# Density across crystals that contain aluminium: a search for a target value

The target is a density of 9.2 g/cm³, with a tolerance of 0.4 g/cm³. We compute candidates from 12 crystals that contain aluminium one after the other, using optB88-vdW in SIESTA.

The following table gives the known mean atomic mass of each candidate:

```
candidate,structure,mean atomic mass (u)
AlIr,CsCl type,109.60
Al3InN4,Cmmm,31.47
AlCu2Ag,R3m,65.49
Al2CuIr,Heusler,77.43
YScAl2O6,P-3m1,28.38
Al4AsN3,Cm,28.11
AlClO,Pmmn,26.14
LaLuAl2O6,R32,46.38
TaNb2Al2W3,C2,121.53
HfTi3AlN3,P-6m2,48.89
VAlO4,P6_3mc,23.65
ZnAl4CdO8,F-43m,29.55
```

Among crystals that contain aluminium, a higher mean atomic mass mostly goes with a higher density, according to earlier results. We use this to pick the next candidate.

We start with ZnAl4CdO8. The calculation gives 4.7 g/cm³. This is too low, so we take a crystal with a higher mean atomic mass next: AlCu2Ag, whose mean atomic mass is 65.49 u. It gives 7.6 g/cm³. The last two results define a line that meets the target at a mean atomic mass of roughly 85.32 u. We choose Al2CuIr, with 77.43 u, and get 9.4 g/cm³. With its value inside the tolerance around the target of 9.2 g/cm³, this crystal completes the search after three runs.